**Finding the pressure that gives Ba3ZrTi2O9 (Pmm2) the lattice parameter a we want**

Here we're looking for the pressure that gives Ba3ZrTi2O9 (Pmm2) a lattice parameter a of 4.0545 Å, within 0.0020 Å. The calculations are done with PBEsol in VASP. Keep in mind that the choices are 0, 1.5, 3 and 6 GPa. We can't do a run at any other setting.

First try: 6 GPa, which gives 4.0125 Å. The value so far is too low, and we know that pressure usually shortens the lattice parameters. That points us to 1.5 GPa, which gives 4.0431 Å. If you draw a straight line through the last two points, it reaches the target near -0.2 GPa. So we go to 0 GPa, the closest available, and get 4.0538 Å. This is close enough to 4.0545 Å, within the tolerance, so the search is done after three runs.